An ionisation energy of 6.9 eV, to within 0.1 eV, is sought among 12 films that contain tin. Each candidate in turn is calculated with PBE in CP2K 2026.2. Each structure had first been relaxed with PBEsol.

Values of the band gap for all candidates, obtained in earlier calculations, are collected in the table below.

```
candidate,crystal structure,film,band gap (eV)
ScAuSn(110),half-Heusler,4.5 Å,0.3
SnPbSeS(11-20),P3m1,4.1 Å,1.4
CdSnSb2(11-20),R3m,4.6 Å,0.7
GeSnTeSe(010),Cm,6.3 Å,0.5
GeSn3C2(11-20),P3m1,3.8 Å,0.6
Sn3TeSe3S2(110),–,"8 Å, Te at the surface",0.4
Ge2SnTe2Se(11-20),P3m1,8.3 Å,0.7
GeSnTe2(010),Cm,8.6 Å,0.5
Mg3Zn5Sn2O10(11-20),–,"8 Å, Sn at the surface",1.9
Hf3SnO8(001),Immm,6.8 Å,3.2
HfSnO4(010),P2_1/m,6.9 Å,2.9
GeSnO4(010),–,"7 Å, O at the surface",1.0
```

Earlier results for films that contain tin show that those with a larger band gap mostly have a higher ionisation energy. This trend, which holds for films that contain tin, guides the choice of candidates.

The first calculation, for CdSnSb2(11-20), yields 4.9 eV. The value is too low. A crystal with a larger band gap is taken next, Mg3Zn5Sn2O10(11-20) (1.9 eV), and gives 5.3 eV. That falls short, so the next candidate is Hf3SnO8(001), with a larger band gap of 3.2 eV. The calculation gives 7.7 eV. A linear estimate from the last two results places the target at a band gap of about 2.8 eV. The nearest remaining candidate is HfSnO4(010), at 2.9 eV, which yields 7.0 eV. The target is reached with HfSnO4(010), at 7.0 eV.